We look for a crystal with a formation energy of -0.6435 eV/atom within 0.0300 eV/atom among 10 crystals of space group Pmm2 that contain sulfur. Each candidate gets its own PBE calculation in GPAW.

We start from the mean nearest-neighbour distance of the candidates, which earlier calculations provide and the following table shows.

| candidate | mean nearest-neighbour distance (Å) |
|---|---|
| ZrCrS2 | 2.5244 |
| Pb8Te3Se3S2 | 2.9685 |
| Mg2CdHgTe3S | 2.6721 |
| NaInSO | 2.2723 |
| LaCoSO2 | 2.0956 |
| ZrWS2 | 2.5317 |
| ZnGeSeS | 2.4815 |
| SnPbSeS | 2.8830 |
| KInSO | 2.3474 |
| ZrMoS2 | 2.5367 |

We let earlier results guide the choice: for crystals of space group Pmm2 that contain sulfur, the formation energy is mostly higher where the mean nearest-neighbour distance is larger.

1. A first calculation for ZrWS2 yields -0.7641 eV/atom.
2. The value lies below the target, so the next candidate has a larger mean nearest-neighbour distance: Mg2CdHgTe3S at 2.6721 Å, giving -0.6507 eV/atom.

This meets the target -0.6435 eV/atom, so this crystal is the one we look for. The search ends after two runs.